**The mean nearest-neighbour distance of CoSi2 (fluorite) as a function of the biaxial strain in the (110) plane**

A search was made for the biaxial strain in the (110) plane at which the mean nearest-neighbour distance of CoSi2 (fluorite) equals 2.3307 Å to within 0.0020 Å, using revPBE as implemented in GPAW. Only the settings -2.25, -1.5, -0.75 and 0 % can be examined, as the runs are restricted to these values.

A first run at 0 % produces 2.3358 Å. It is known that stretching a crystal usually moves its atoms apart. As the result so far was too high, the search continued with -1.5 %, yielding 2.3127 Å.

The target lies between the results at -1.5 % and 0 %, so the next calculation is made at -0.75 %, between them. It gives 2.3245 Å. Between -0.75 % and 0 %, two adjacent settings among those available, the result passes through the target of 2.3307 Å without either one falling within the tolerance. Of these, 0 % is closer, at 2.3358 Å, and linear interpolation suggests the target would be met at about -0.34 %.